Which of 11 films with (11-20) faces has an ionisation energy of 4.82 eV, to within 0.10 eV? The ionisation energy is calculated for one candidate at a time, with PBE in VASP 6.6.1.

Earlier calculations have already provided the band gap for all the candidates, which are listed here.

```
candidate         crystal structure             film  band gap (eV)
ZnCdSeS(11-20)                 P3m1            6.2 Å           2.03
In3SbAsN(11-20)                P3m1            6.3 Å           0.28
ZnSiN2(11-20)                  P3m1           10.7 Å           0.93
SiSn(11-20)                    R-3m  6.4 Å, H-capped           1.21
CdMoSnO6(11-20)                P312           10.7 Å           1.91
BaMnO3(11-20)              P6_3/mmc            5.8 Å           0.43
Ga2S3(11-20)                   R-3c           12.4 Å           1.25
Al5SbAs3P(11-20)                R3m            8.2 Å           0.95
NaYF4(11-20)                   R-3m            3.9 Å           6.58
SiGe(11-20)                wurtzite  3.9 Å, H-capped           2.95
Zn4CdSe5(11-20)                 R3m            4.1 Å           2.23
```

Previous work on films with (11-20) faces shows that a larger band gap mostly comes with a higher ionisation energy, which gives us a sensible order in which to try the candidates. First, SiGe(11-20) is calculated, giving an ionisation energy of 5.53 eV. The value lies above the target, and the next choice is therefore CdMoSnO6(11-20), with a smaller band gap of 1.91 eV. Its result is 7.39 eV. The result for CdMoSnO6(11-20) moved away from the target, against the rule of thumb, so the band gap is not all that matters. The search continues. Since the value is too high, we try In3SbAsN(11-20), whose band gap is smaller at 0.28 eV. The result is 4.77 eV. That matches the target of 4.82 eV within the tolerance, and the search is complete after three runs.